Problem: which of 11 crystals of three elements has an effective hole mass of 0.821 mₑ, within 0.050 mₑ? I calculate the effective hole mass with r2SCAN in VASP, one candidate at a time. The table below shows the band gap for every candidate, taken from earlier calculations.

```
candidate        band gap (eV)
Si2GeN4 (R3m)            3.155
K3SiH7 (P4/mbm)          3.534
SrBeO2 (Cmcm)            4.139
TiSnBr6 (Fm-3m)          1.497
V2Si2O7 (Fd-3m)          1.506
Sc5AlN6 (P2/m)           0.542
Al5GaN6 (Amm2)           3.425
ZnSiN2 (R-3m)            2.877
Al2Ga3Sb5 (C2)           1.001
CaZrO3 (Cmcm)            4.154
Ca3GeS (Pnma)            0.923
```

In earlier results for crystals of three elements, the effective hole mass is mostly larger when the band gap is larger. This tells me which candidate to try. I begin with K3SiH7 and get an effective hole mass of 1.591 mₑ. The result is above the target. Next I try V2Si2O7, whose band gap is smaller (1.506 eV), and obtain 2.868 mₑ. With V2Si2O7 I went further from the target, contrary to the rule of thumb. The band gap alone does not decide the matter, and I go on. To bring the value down I need a smaller band gap, so I calculate Sc5AlN6 (0.542 eV) and find 0.373 mₑ. A straight line through the last two results puts the target at a band gap of about 0.715 eV. Of the crystals left, Ca3GeS comes nearest (0.923 eV), and it gives 0.862 mₑ. This crystal meets the requirement, and the search ends.